Suppose we need MgZnO2 (P4mm) with a band gap of 1.98 eV, within 0.01 eV. Which strain along [001] under uniaxial stress achieves this? Calculations with LDA in GPAW will tell. All geometries come from an earlier relaxation with PBEsol. Calculations are available only at the following settings: -1.5, -0.75, 0, +0.75 and +1.5 %.

To start, we try 0 %, which gives 1.89 eV. So far the value is below the target. A second point at +0.75 % gives 1.83 eV.

The last step took us away from the target. At -1.5 %, on the other side, the result is 2.00 eV. With the target between the values for -1.5 % and 0 %, we choose -0.75 % in between and find 1.94 eV. No setting meets the target of 1.98 eV. Its value falls between the results for -1.5 % and -0.75 %, which are neighbours, but both miss it. Of the two, -1.5 % comes closest at 2.00 eV, and linear interpolation places the target at about -1.25 %.